This search determines the pressure that brings the mean nearest-neighbour distance of LuPb2AsO6 (P4/mmm) to 2.0732 Å, within 0.0030 Å. Calculations use PBEsol and are performed in VASP. Runs are available only at the following settings: 0, 5, 10, 15 and 20 GPa.

Run 1, at 0 GPa: 2.1196 Å.

The current result is too high. It is known that pressure usually brings the atoms closer together. Accordingly, 10 GPa is chosen next. Result: 2.0802 Å.

The last step went in the right direction but not far enough. The next run is at 20 GPa, further on, and gives 2.0495 Å.

With the target between the values at 10 GPa and 20 GPa, the setting 15 GPa is tried. It gives 2.0640 Å.

Between 10 GPa and 15 GPa, two neighbouring settings, the computed value passes through the target of 2.0732 Å. Neither run lies within the tolerance, however. The nearest value, 2.0802 Å, belongs to 10 GPa. A linear fit through both results reaches the target at about 12.2 GPa.

All runs described above are listed below in order of execution.

| pressure (GPa) | mean nearest-neighbour distance (Å) |
|---|---|
| 0 | 2.1196 |
| 10 | 2.0802 |
| 20 | 2.0495 |
| 15 | 2.0640 |